Screening crystals of space group C2/m for a crystal with a given density

Among 11 crystals of space group C2/m, we look for one with a density of 4.53 g/cm³, to within 0.30 g/cm³. Calculations use TPSS in VASP 6.6.1, one candidate per run.

Here are the candidates with their known mean atomic masses:

```
candidate   mean atomic mass (u)
NiIr7                     175.53
In2Si2O7                   36.16
TiRuBi2O6                  66.29
AlCo2CuO4                  34.05
TiRuSb2O6                  48.85
InAs                       94.87
InAu7O4                   129.80
GaInO3                     46.51
TiO                        31.93
AlGaO3                     28.94
Zn2GeSn2O8                 43.75
```

Among crystals of space group C2/m, a higher mean atomic mass has mostly gone with a higher density in earlier results, and this guides which candidate we try.

The first candidate is InAs, with a density of 6.98 g/cm³. That result is too high, so a crystal with a lower mean atomic mass comes next: TiRuBi2O6, whose mean atomic mass is 66.29 u. It gives 8.75 g/cm³. The rule of thumb fails for TiRuBi2O6, whose result moved away from the target. The mean atomic mass alone does not settle it, so we keep going. Since the value is too high, the next candidate is AlGaO3, whose mean atomic mass is lower (28.94 u). Result: 4.71 g/cm³. This crystal meets the target, and the search ends after three runs.